The lattice parameter b of FeNi (R-3m) is calculated at several values of share of Ni replaced by Pt with PBE in the unnamed plane-wave code, until it reaches 2.7340 Å to within 0.0100 Å. Runs can be carried out at 0, 33.3, 66.7 and 100 %, and nowhere in between.

The first run, at 0 %, gives 2.5154 Å. With the first result too low at an end of the range, only one side of the settings was left to try. Setting 33.3 % came next and yielded 2.5845 Å. The last step went the right way but not far enough, so the next run is at 66.7 %. It gives 2.6634 Å. The last two runs, joined by a straight line, reach the target at approximately 97 %. The next run is therefore at 100 %, which gives 2.7301 Å. This lies within the tolerance, so the search ends here.

Each calculation mentioned above appears in the following table, ordered as it was run.

| share replaced (%) | b (Å) |
|---|---|
| 0 | 2.5154 |
| 33.3 | 2.5845 |
| 66.7 | 2.6634 |
| 100 | 2.7301 |